Finding the pressure at which NbWO5 (I4mm) reaches a target change in volume per atom

We want the pressure at which NbWO5 (I4mm) has a change in volume per atom of -1.69 %. A tolerance of 0.30 % is allowed. The runs use PET-OMat-S in UPET. Runs are possible only at 2, 4, 6 and 8 GPa.

The search begins at 4 GPa, where the value is -3.62 %. This is too low. One run does not show which way to go. So a second run is made at 8 GPa. It gives -7.73 %. Draw a straight line through the last two points. It hits the target near 2.1 GPa. The next run is at 2 GPa and gives -1.83 %. This is within the tolerance. The search ends after three runs.

Table of runs, in the order made:

| pressure (GPa) | change in volume (%) |
|---|---|
| 4 | -3.62 |
| 8 | -7.73 |
| 2 | -1.83 |